### Progress on a search of crystals that contain aluminium by minimum direct gap

We are looking for a crystal among 15 crystals that contain aluminium whose minimum direct gap is 1.07 eV, to within 0.10 eV. Each candidate is calculated with PBEsol in VASP 6.6.1, one after the other. The crystal structures were relaxed beforehand with PBE, a different method from the one used for these values. The following table lists the mean atomic mass of each candidate, known before the search.

```
candidate               mean atomic mass (u)
SrAl2SnO6 (R3)                          35.6
LiZr2AlO6 (Pmm2)                        31.2
AlPO4 (P2_1)                            20.3
Al2Ga3P5 (I-4m2)                        41.8
Sc3Al2InN6 (P4mm)                       32.3
Ba4TaNbAl2O12 (I4/mmm)                  53.5
Al2GaInN4 (Pm)                          36.8
Al3GaIn4S12 (R3)                        49.7
ScAl2InN4 (Pm)                          33.7
YScAl2O6 (P4/mmm)                       28.4
Al2SbAs (R3m)                           62.7
Al2GaInN4 (P3m1)                        36.8
ScAl2BiO6 (R3)                          40.4
Al2SnPbO6 (R3)                          47.6
Sr4TaNbAl2O12 (I4/mmm)                  43.5
```

Earlier results for crystals that contain aluminium show that those with a higher mean atomic mass mostly have a smaller minimum direct gap. We use this to guide the choice of candidates.

The first candidate is ScAl2BiO6, and its minimum direct gap comes out as 3.02 eV. Too high. We therefore moved to a higher mean atomic mass and took Ba4TaNbAl2O12, with 53.5 u. It yields 0.56 eV. The last two results define a straight line that reaches the target at a mean atomic mass of about 50.8 u. Among those left, Al3GaIn4S12 is closest (49.7 u), and its result is 1.00 eV. The result lies close enough to 1.07 eV, which makes this crystal the one we wanted. The search ended after three runs.